The aim is to set the biaxial strain in the (001) plane so that ZnSiO3 (Ibam) reaches a volume per atom of 14.17 Å³, to within 0.02 Å³. Calculations with PBE in VASP 6.6.1 are used for this. Bear in mind that the runs are limited to -2.25, -1.5, -0.75 and 0 %.

A first calculation at 0 % gives 14.42 Å³. The result so far is too high. Physics gives a guide here: stretching a crystal usually gives it more volume. Following it, we choose -0.75 % and obtain 14.29 Å³. Fit a straight line to the last two points. It meets the target at about -1.44 %. So the next run is at -1.5 %, the nearest setting, and gives 14.16 Å³. That is close enough to 14.17 Å³. The search stops after three runs.